Which of 17 crystals that contain silver has an elastic constant C13 of 92.02 GPa, within 3.00 GPa? Elastic constant C13 is calculated one candidate at a time with PET-MAD-S 1.6 in UPET 0.3.1.

The formation energy of each candidate is known from earlier calculations.

| candidate | structure | formation energy (eV/atom) |
|---|---|---|
| K5AgTe3 | P-62m | -0.98 |
| LaAg3B2 | P6/mmm | 0.40 |
| InAgS2 | I-42d | -0.59 |
| Cs2ScAgCl6 | P4/mmm | -2.05 |
| NaAgBr2 | P3m1 | -1.22 |
| Ti4Al5Ag | P4/mmm | -0.38 |
| SrAgHSe | P4/nmm | -0.94 |
| AgAuSn2 | P-3m1 | -0.04 |
| Ag2BrF | P4/mmm | -0.77 |
| Ag2BrF | R-3m | -0.85 |
| Th2Ag | I4/mcm | -0.19 |
| LiAgCl2 | R-3m | -1.36 |
| MgAg2GeS4 | I-4 | -0.67 |
| Ca3Ag3SbP2 | P-62m | -0.83 |
| InAgCl2 | R-3m | -0.76 |
| Cs2YAgCl6 | P4/mmm | -2.13 |
| Ag3Pt | I4/mmm | 0.00 |

In earlier results for crystals that contain silver, the elastic constant C13 is mostly higher when the formation energy is higher. This is used to pick candidates. Beginning with AgAuSn2, the result is 40.51 GPa. The value lies below the target, and a candidate with a higher formation energy is taken: LaAg3B2 (0.40 eV/atom), which gives 91.49 GPa. It is within tolerance, so this is the crystal sought.